The aim is to find the biaxial strain in the (110) plane at which the minimum direct gap of PbTiO3 (P4mm) reaches 2.780 eV, within 0.005 eV. Calculations with PBE in the unnamed plane-wave code are used to answer this. Runs can be carried out at -3.6, -2.4, -1.2 and 0 %, and at no other settings.

A first calculation is made at 0 % and gives 2.888 eV. Because the opening run at the extreme end of the range already produced a value above the target, the search could move in one direction only. At −2.4 % the result was 2.855 eV. Although the last step went the right way, it fell short, so the next run is made further on at −3.6 %. It yields 2.783 eV. Since the target of 2.780 eV is met within the tolerance, the search stops here.